**Target volume per atom among crystals of space group P-43m**

Which of 10 crystals of space group P-43m has a volume per atom of 14.70 Å³, within 0.90 Å³? The volume per atom is calculated with PBE in VASP, one candidate at a time. Already available for all candidates is the mean atomic mass:

```
candidate  mean atomic mass (u)
Zn4Te3Se                  90.41
Na3SrYSe4                 62.38
SiGe3C4                   36.75
MgCd3S4                   61.22
Zn3Hg3P4                  92.18
ZnCd3S4                   66.36
Hg4Te3Se                 158.02
GaIn3N4                   58.78
Cd4Te3Se                 113.93
Hf3SnO8                   65.18
```

In earlier results for crystals of space group P-43m, mean atomic masses and volumes per atom mostly rise together, a higher mean atomic mass going with a larger volume per atom. This guides the choice.

The first run, for Na3SrYSe4, gives 32.87 Å³. To come down, the search turns to a lower mean atomic mass: SiGe3C4 (mean atomic mass 36.75 u) yields 11.76 Å³. Below the target, so a higher mean atomic mass is needed: GaIn3N4, at 58.78 u, gives 14.93 Å³. The answer is GaIn3N4, at 14.93 Å³, found in three runs.